### Finding a given effective electron mass among crystals of space group P3m1

The question is which of 12 crystals of space group P3m1 has an effective electron mass of 0.814 mₑ, within 0.020 mₑ. The effective electron mass is calculated with PBE in VASP 6.6.1, one candidate at a time. Earlier calculations give the minimum direct gap of each candidate, as listed in the table below.

| candidate | minimum direct gap (eV) |
|---|---|
| Ga5InAs3P3 | 0.5 |
| Al5GaIn2N8 | 0.9 |
| Ba2SrZr2SnO9 | 4.1 |
| Zn4TeSe2S | 0.4 |
| CaZnCdS3 | 1.5 |
| ZnCdTeSe | 0.6 |
| Cd3PbSeS3 | 1.0 |
| HfTiSi2C4 | 1.1 |
| InAgPCl | 0.8 |
| La3Sc2InN6 | 0.6 |
| ScAlO3 | 3.2 |
| Zn2CdSeS2 | 0.5 |

Within crystals of space group P3m1, previous results suggest that a larger minimum direct gap usually comes with a larger effective electron mass, so the minimum direct gap serves as a guide.

1. Starting with Cd3PbSeS3, the calculation gives 0.261 mₑ.
2. Since the result lies below the target, the next candidate should have a larger minimum direct gap. The crystal ScAlO3, with 3.2 eV, gives 0.459 mₑ.
3. That is too low, so a crystal with a larger minimum direct gap is chosen next: Ba2SrZr2SnO9, whose minimum direct gap is 4.1 eV. It gives 0.825 mₑ.

The value is close enough to the target of 0.814 mₑ, so the search ends with this crystal.